Here the biaxial strain in the (0001) plane is varied until the volume per atom of TaN (P-62m) lies within 0.05 Å³ of 11.00 Å³. Every run uses PBEsol and the program VASP. It should be borne in mind that the computations are limited to -3, -1.5, 0, +1.5 and +3 %.

We begin at 0 % and obtain 11.24 Å³. It is known that stretching a crystal usually gives it more volume. With the present result too high, that points us towards -1.5 %, and the calculation there gives 10.99 Å³. The value is now close enough to 11.00 Å³, and no further runs are needed.